Here 11 crystals that contain cobalt are searched for a density of states near the Fermi level of 0.54 states/eV per atom, within 0.02 states/eV per atom, with one candidate at a time calculated by WC in Elk. The crystal structures had been relaxed with PBE before these calculations.

The following table gives the known mean atomic mass of each candidate.

```
candidate   structure  mean atomic mass (u)
TaNbCo6         P-6m2                 78.43
Co3PtSi4           R3                 60.53
YCo3B2         P6/mmm                 47.89
TiCo        CsCl type                 53.40
GaCo        CsCl type                 64.33
CoSi2        fluorite                 38.37
AlCo        CsCl type                 42.96
Co3NiSi4           R3                 43.48
CoNiTe2         P-3m1                 93.21
HfCo2Si2       I4/mmm                 70.51
Co2NiPtSi4         Pm                 60.50
```

Among crystals that contain cobalt, a higher mean atomic mass has mostly gone with a higher density of states near the Fermi level in earlier results, and this guides the search.

To begin with, CoNiTe2 is calculated and yields 0.79 states/eV per atom. Next, because the value is too high, comes TaNbCo6, whose mean atomic mass of 78.43 u is lower. Its result is 0.97 states/eV per atom. Against expectation, TaNbCo6 led away from the target, so factors besides the mean atomic mass matter. The search continues nonetheless. Since the result is too high, the next candidate has a lower mean atomic mass. This is YCo3B2, at 47.89 u, and it gives 0.55 states/eV per atom. The crystal thus meets the target within the tolerance, and the search ended.